This section describes a search for the pressure at which the calculated volume per atom of Hf4Ti4CN7 (Amm2) equals 9.885 Å³ within 0.030 Å³. All runs used PBEsol as implemented in VASP 6.6.1. Runs are available at 0, 5, 10 and 20 GPa and at no other settings.

A calculation at 10 GPa gives a value of 10.167 Å³. Given that pressure lowers the volume per atom, and that the value found so far is too high, the search continues at 20 GPa. The result there is 9.875 Å³. This meets the target within the tolerance, and the search is therefore complete. Interpolation between the calculated points suggests that exactly 9.885 Å³ corresponds to approximately 19.66 GPa.